Target: volume per atom of MgZnO2 (Pm) equal to 11.96 Å³ ± 0.02 Å³, varying the biaxial strain in the (010) plane. Method: PBEsol, run in VASP. Only the settings -1, 0, +1 and +2 % can be computed.

The first run, at +2 %, gives 12.09 Å³. It is known that stretching a crystal usually gives it more volume. With the present value too high, the next run uses +1 % and gives 11.97 Å³. The tolerance is met, and no further runs are needed. The search took two runs.